## A search of crystals of two elements for a given minimum direct gap

Which of 10 crystals of two elements reaches a minimum direct gap of 4.3 eV, within 0.1 eV? Candidates are calculated one after another with LDA+SOC in VASP.

Mean atomic mass is already known for each candidate:

| candidate | mean atomic mass (u) |
|---|---|
| CaSe (rock salt) | 59.52 |
| SrSe (rock salt) | 83.30 |
| SiC (P6_3mc) | 20.05 |
| Li2S (antifluorite) | 15.31 |
| SnS2 (CdI2 type) | 60.94 |
| SnTe (R3m) | 123.16 |
| CdSe (zinc blende) | 95.69 |
| BaSe (rock salt) | 108.15 |
| SiS2 (P4_2/nmc) | 30.74 |
| ZnTe (zinc blende) | 96.49 |

For crystals of two elements, earlier results link a higher mean atomic mass to a smaller minimum direct gap in most cases. This trend guides which candidate comes next. First run: SnTe, giving 0.2 eV. To raise the value, Li2S (mean atomic mass 15.31 u, so lower) is tried: 4.3 eV. The target is met within the tolerance, and this crystal ends the search.